Matching a required mean nearest-neighbour distance within crystals of space group P6_3/mmc

Among 12 crystals of space group P6_3/mmc, a crystal with a mean nearest-neighbour distance of 2.2157 Å (tolerance 0.0300 Å) is sought. Candidates are calculated one after the other with PET-OMat-S using UPET. Known values of the mean atomic mass are given for all candidates in the following table.

| candidate | mean atomic mass (u) |
|---|---|
| ZrPbTe3 | 136.2 |
| VCrN2 | 32.7 |
| AuCl | 116.2 |
| NbFe2 | 68.2 |
| Ta2NbN3 | 82.8 |
| MnAgO2 | 48.7 |
| Nb2GaCo3 | 72.1 |
| ScReC2 | 63.8 |
| Ba3ReH7 | 55.0 |
| ScAuO2 | 68.5 |
| Ni2Mo | 71.1 |
| Au2Ge | 155.5 |

The choice is guided by earlier results for crystals of space group P6_3/mmc, in which the mean nearest-neighbour distance is mostly larger where the mean atomic mass is higher. Starting with AuCl, the result is 2.4698 Å. The value exceeds the target. Next, Ta2NbN3 is chosen for its lower mean atomic mass (82.8 u), and 2.2330 Å is obtained. The target, 2.2157 Å, is met by this crystal, which is therefore the one sought.